Here the biaxial strain in the (001) plane serves as the setting to be tuned. The goal is a density of 4.66 g/cm³ for AlAs (rock salt), within 0.02 g/cm³, as calculated with PBEsol in GPAW 26.7.0. The calculations are available only at the following settings: -3, -1.5, 0, +1.5 and +3 %.

A first calculation is made at +3 %. It yields 4.46 g/cm³. The last result was too low. The correction follows from the fact that stretching a crystal usually lowers its density. The next run was made at 0 %. This gave 4.67 g/cm³. This value is within the tolerance. The search ends after two runs. Interpolation between the calculated points gives about +0.14 % for exactly 4.66 g/cm³.